The question here is which biaxial strain in the (001) plane gives AlGaAu (half-Heusler) a Fermi velocity of 11.176 ×10⁵ m/s, within 0.090 ×10⁵ m/s, and we settled it with SCAN calculations in GPAW. Before the calculations, the structures were relaxed with a different method, PBEsol. Calculations are available only at 0, +1.5, +3 and +4.5 %, so the answer is limited to these settings.

The search began at +1.5 %, where the value is 11.700 ×10⁵ m/s. Since the value is too high and one run cannot tell which way to go, we checked 0 % as well and found 11.997 ×10⁵ m/s. From a straight line through the two latest points, the target should lie at about +4.1 %. The closest setting, +4.5 %, gives 10.896 ×10⁵ m/s. A straight line through the last two runs reaches the target at about +3.4 %. The nearest available setting is +3 %, which gives 11.330 ×10⁵ m/s. Since the target of 11.176 ×10⁵ m/s lies between the results for +3 % and +4.5 %, which are neighbours among the available settings, and neither is within the tolerance, the search finds no suitable setting. The best is +3 % with 11.330 ×10⁵ m/s. A straight line through both results meets the target near +3.5 %.

All of these runs are collected in the following table in the order in which they were carried out.

| strain (%) | mean Fermi velocity (×10⁵ m/s) |
|---|---|
| 1.5 | 11.700 |
| 0 | 11.997 |
| 4.5 | 10.896 |
| 3 | 11.330 |